At which thickness of a film with (110) faces does BN (zinc blende) reach a mean nearest-neighbour distance of 1.50 Å, within 0.01 Å? We determine this by PBE calculations with SIESTA. No settings other than 3.8, 6.4, 9 and 11.5 Å can be used for a run.

We begin with 6.4 Å, which yields 1.52 Å. That is too high. With one run we cannot tell which way to go, so a second run is made at 11.5 Å. It gives 1.54 Å.

The last step went the wrong way. We turn around and try 3.8 Å, on the other side. It gives 1.50 Å. The result is within the tolerance, which completes the search. In total we made three runs.